# The transverse speed of sound of crystals of three elements: a screening

We search 12 crystals of three elements for one whose transverse speed of sound equals 3.34 km/s within 0.05 km/s. Each candidate in turn gets a calculation with PET-OMat-S+D3(BJ) in UPET 0.3.1. We know the volume per atom of each candidate from earlier calculations, and the table shows these values.

```
candidate              volume per atom (Å³)
Hf3Si3P8 (C2)                        19.261
LuTaO4 (R-3m)                        10.873
GaIn2As3 (I-4m2)                     26.646
Zn6TeS5 (P31m)                       20.763
Al3SbAs2 (C222_1)                    24.742
BeMoO4 (F-43m)                       19.772
Mg5TeSe4 (I-4m2)                     27.197
Y2MgS4 (spinel)                      24.056
YGaN2 (P-4m2)                        14.610
TaRuSb (half-Heusler)                19.213
Zn4Te3Se (P3m1)                      26.826
NbGaC2 (P6_3mc)                      13.509
```

Earlier results for crystals of three elements guide the search. In these crystals, the transverse speed of sound is mostly lower when the volume per atom is larger.

1. For Zn6TeS5, the first candidate, the calculated transverse speed of sound is 2.54 km/s.
2. The result lies below the target. We therefore turn to LuTaO4, whose volume per atom of 10.873 Å³ is smaller, and obtain 3.32 km/s.

The crystal thus fulfils the condition, and the search ends after two runs.